The question was which of 10 crystals of space group Pmn2_1 reaches an effective electron mass of 0.209 mₑ within 0.009 mₑ, and we answered it by calculating one candidate at a time with rev-vdW-DF2 in VASP 6.6.1.

The table below lists the band gap of each candidate, as known from earlier calculations.

| candidate | band gap (eV) |
|---|---|
| WMoO6 | 1.230 |
| GeO | 1.218 |
| Sn2PF | 0.485 |
| GePbPBr | 0.487 |
| SnPbTeS | 0.301 |
| Ge2NF | 0.682 |
| Ge2NCl | 0.832 |
| Ge2PBr | 1.081 |
| SnO | 1.435 |
| GeSnPCl | 0.922 |

Among crystals of space group Pmn2_1, a larger band gap has mostly gone with a larger effective electron mass in earlier results, and this guides which candidate to try. The search began with Ge2PBr, with a result of 0.373 mₑ. This is too high, so we turned to a crystal with a smaller band gap: Ge2NF, whose band gap is 0.682 eV, gives 0.246 mₑ. A linear estimate from the last two results points to a band gap of about 0.566 eV. Among those left, GePbPBr (0.487 eV) is closest, with a result of 0.326 mₑ. With GePbPBr the value moved the wrong way, so the band gap is not the only factor at work, and we carried on with the remaining candidates. Since the result is too high, we chose SnPbTeS, whose band gap is smaller at 0.301 eV, and obtained 0.217 mₑ. The target, 0.209 mₑ, is thus matched within the tolerance, and the search ends with this crystal after four runs.